The aim is to find the pressure at which CdSnO2 (P4mm) has a volume per atom of 15.26 Å³, to within 0.10 Å³. Each trial setting is calculated with PBE+D3(BJ) using VASP. Runs are available at 0, 1.5, 3, 4.5 and 6 GPa and at no other settings.

Starting at 0 GPa, we get a result of 17.02 Å³. The value obtained so far is too high. Since pressure lowers the volume per atom, the next run uses 1.5 GPa, which gives 16.25 Å³. From the last two results, a linear estimate places the target at roughly 3.4 GPa. The run at 3 GPa, the nearest available setting, yields 15.68 Å³. Drawing a straight line through the last two points puts the target near 4.1 GPa. We run the closest available setting, 4.5 GPa, and obtain 15.21 Å³. That is within the tolerance, and the search stops here, after four runs in total.